Films with (010) faces and the search for a wanted ionisation energy

Using PBEsol in GPAW, we calculate the ionisation energy of 8 films with (010) faces one after the other until one reaches 5.1 eV within 0.1 eV. Earlier calculations give the mean nearest-neighbour distance of each candidate, as the following table lists.

```
candidate         crystal structure                     film  mean nearest-neighbour distance (Å)
ZnCdSnO4(010)                     –  10 Å, Zn at the surface                                 2.04
Ga3SbAs2(010)                  Imm2                   12.3 Å                                 2.49
Al2In3SbAs4(010)                 Cm                    6.4 Å                                 2.54
GaAlAs2(010)                 Pmc2_1                   20.8 Å                                 2.44
Si2GeN4(010)                 P2_1/m                    4.4 Å                                 1.71
ScAlN2(010)                    C2/m                    7.6 Å                                 2.02
BaGa2As2(010)                P2_1/c                   19.7 Å                                 2.61
ZrO2(010)                      Pnma                    8.0 Å                                 1.95
```

The choice of the next candidate follows a trend seen in earlier results for films with (010) faces: a larger mean nearest-neighbour distance mostly comes with a lower ionisation energy.

For ZrO2(010), our first candidate, the calculation yields 7.3 eV. We are above the target and move to Al2In3SbAs4(010), whose mean nearest-neighbour distance of 2.54 Å is larger. This gives 5.1 eV. With this crystal the search reaches its goal. It takes two runs in all.